The density of VB2 (P6/mmm) as a function of share of V replaced by Ta, with a search for a target value

Here I determine, with PBE calculations in the unnamed plane-wave code, the share of V replaced by Ta at which VB2 (P6/mmm) has a density of 10.770 g/cm³ within 0.400 g/cm³. Only the settings 0, 33.3, 66.7 and 100 % can be calculated here.

The first run, at 100 %, gives 12.157 g/cm³. At the extreme setting used first, the computed value is too high. The remaining settings lie on a single side, and 33.3 % is taken next. It gives 7.651 g/cm³. From a straight line through the last two points, the target should lie at about 79 %. The closest setting I can use is 66.7 %, and it gives 9.970 g/cm³. The closest result I obtained is 9.970 g/cm³, for 66.7 %. It is not within the tolerance of the target. The neighbouring settings 66.7 % and 100 % bracket 10.770 g/cm³, and a straight line between their results crosses it at about 79 %.